## Finding the biaxial strain in the (001) plane that gives AlH3O3 (P2_12_12_1) a chosen band gap

Calculations with PBEsol in GPAW 26.7.0 are used to find out at which biaxial strain in the (001) plane the band gap of AlH3O3 (P2_12_12_1) equals 5.62 eV, within 0.03 eV. The structures were not relaxed with the same method: that step was done earlier with PBE. Only the following settings are available for runs: -2, -1, 0, +1 and +2 %.

At +1 %, the starting point, the result is 5.48 eV.

The first value lies below the target. To learn which way to move, we add a run at 0 %, giving 5.61 eV.

The value falls within the tolerance, so no further runs are needed. In all, the search took two runs.